For TiAl6W (C2/m), the aim is a transverse strain of −0.174 % within 0.020 %. The strain along [100] under uniaxial stress is varied, and each setting is calculated with r2SCAN in VASP. Only the settings -1, -0.5, +0.5 and +1 % were available for the runs.

At −1 %, the starting point, the result is 0.181 %. With the value too high, the choice of the next setting follows from the fact that a crystal that is stretched in one direction usually shrinks across it. Accordingly, −0.5 % is tried next, and it yields 0.088 %. Based on a linear estimate through the last two runs, the target should lie at about +0.91 %. At +1 %, the nearest available setting, the result is −0.181 %. The result is close enough to the target of −0.174 %, and the search stops after three runs.

For reference, every run from the preceding steps is collected here in chronological order.

| strain (%) | transverse strain (%) |
|---|---|
| −1 | 0.181 |
| −0.5 | 0.088 |
| 1 | −0.181 |